This section looks for the thickness of a film with (110) faces at which the mean nearest-neighbour distance of Ti2N (rutile) is 2.030 Å, within 0.002 Å. All runs use r2SCAN in the unnamed plane-wave code. The accessible settings are limited to 3.5, 6.9, 10.4 and 13.9 Å, and no intermediate values can be run.

The first run, at 3.5 Å, gives 2.011 Å.

With the first run at the end of the available range and its result too low, all remaining candidates lie on one side. 10.4 Å is tried next and gives 2.042 Å.

The target lies between the results at 3.5 Å and 10.4 Å, so the next run is at 6.9 Å, between the two. It gives 2.030 Å.

The target of 2.030 Å is met at 6.9 Å, with 2.030 Å, after three runs.